For ZrSn3S8 (single layer), at which biaxial strain in its plane does the band gap come to 1.08 eV within 0.01 eV? This is settled by r2SCAN calculations in VASP. For reference, the available settings are -2.4, -1.2, 0, +1.2 and +2.4 %, and no others.

Starting at 0 %, the result is 1.12 eV. That is too high, and one run does not show which way to go, so a second run is made at +2.4 %. It gives 1.17 eV.

The last two runs, joined by a straight line, point to roughly -1.9 %. Running at -2.4 %, the nearest available, gives 1.08 eV. This meets the target of 1.08 eV to within the tolerance, and the search ends.